Among 10 crystals that contain antimony, one with an effective hole mass of 1.33 mₑ, within 0.04 mₑ, was to be found. Candidates were calculated one at a time with r2SCAN+rVV10 in VASP 6.6.1. Before these calculations, the structures were relaxed with PBE+D3(BJ).

The band gap of each candidate is known from earlier calculations and is listed below.

```
candidate            band gap (eV)
LiNbSb2O6 (P4mm)               0.7
AgSbO2 (P4mm)                  0.8
InSbTeSe2 (R3m)                0.4
Sb8Te5S7 (Pm)                  0.5
BiSbSe3 (C2/m)                 0.3
SbI3 (R-3)                     2.2
InBi2SbSe6 (R3m)               0.5
Bi2Sb2Te2Se3S (R3m)            0.7
YSb3Te6 (R3m)                  0.3
Bi2Sb2Te2Se3S (Cm)             0.7
```

The candidates were chosen with the help of earlier results for crystals that contain antimony, in which a larger band gap mostly goes together with a larger effective hole mass.

1. The first calculation was done for Bi2Sb2Te2Se3S (R3m) and gave an effective hole mass of 0.15 mₑ.
2. Too low a result was obtained, and the next candidate, SbI3, was picked for its larger band gap of 2.2 eV. Its result is 1.34 mₑ.

This lies within the tolerance, and the search was stopped after two runs, with this crystal as the result.